The goal is the biaxial strain in its plane at which HfSnSe2S2 (single layer) has a film height of 3.228 Å, to within 0.010 Å. Each run uses PBEsol in GPAW 26.7.0. Runs are possible only at 0, +1.5, +3 and +6 %.

At 0 %, the result is 3.271 Å. The value from the first run is too high. That run used an extreme setting, so every remaining setting lies on one side. We try +1.5 % next and get 3.225 Å. This meets the target, 3.228 Å, within the tolerance. The search took two runs.